Selecting from crystals of four elements by formation energy

In this example we search 15 crystals of four elements for a formation energy of −2.00 eV/atom, allowing 0.10 eV/atom, and we calculate the formation energy of one candidate at a time with r2SCAN in VASP. Earlier calculations provide the mean nearest-neighbour distance for each of the candidates, and we collect these values in the table that follows.

| candidate | mean nearest-neighbour distance (Å) |
|---|---|
| ZrHfTi2O8 (Pmm2) | 1.98 |
| ZrHfTiN3 (P2/m) | 2.21 |
| ZnSn2Pb3Se6 (P4mm) | 2.78 |
| LiAgBi2I8 (C2/m) | 3.05 |
| Ge2Sb2Te4Se (Cm) | 2.76 |
| BeAg2SnSe4 (I-4) | 2.39 |
| Ta2NbMoP4 (Pmm2) | 2.50 |
| Ca2LaRuO6 (C2/m) | 2.08 |
| Ga2In2SbAs3 (Pmm2) | 2.55 |
| BaTaAsO2 (P4/mmm) | 2.36 |
| ZrHf2CN2 (P-3m1) | 2.29 |
| BaSrTi2O6 (Cm) | 2.07 |
| Hf2TaNb2C5 (C2/m) | 2.25 |
| Si2Ge3Sn2C (R3m) | 2.37 |
| AlGa2In2Sb5 (C222_1) | 2.71 |

Among crystals of four elements, a larger mean nearest-neighbour distance has mostly gone together with a higher formation energy in earlier results. We use this trend to decide which candidate to try next.

The first candidate is Ge2Sb2Te4Se, and the calculation gives a formation energy of −0.06 eV/atom.

This is too high, so a crystal with a smaller mean nearest-neighbour distance is chosen next: ZrHf2CN2, with a mean nearest-neighbour distance of 2.29 Å. It gives −1.76 eV/atom.

By a linear estimate from the last two results, the target should lie at a mean nearest-neighbour distance of about 2.22 Å. The candidate left that comes nearest is ZrHfTiN3, with 2.21 Å, and its result is −1.96 eV/atom.

This crystal thus meets the target of −2.00 eV/atom within the tolerance, and the search is complete after three runs.